At which biaxial strain in the (001) plane does ZrHfNb2O8 (P-4m2) reach a strain normal to the plane of −1.0 %, within 0.2 %? We answer this with SevenNet-0 calculations in SevenNet 0.13.0. Only the settings -3, -1.5, +1.5 and +3 % are available for runs.

We start at −1.5 % and obtain 1.1 %. It is known that a crystal that is stretched in a plane usually gets thinner across it. As the current value is too high, the search moves to +3 % and obtains −1.6 %. Linearly, the last two runs point to about +2.0 %. Running at +1.5 %, the nearest available, yields −0.9 %. This lies within the tolerance of the target, so the search ends after three runs.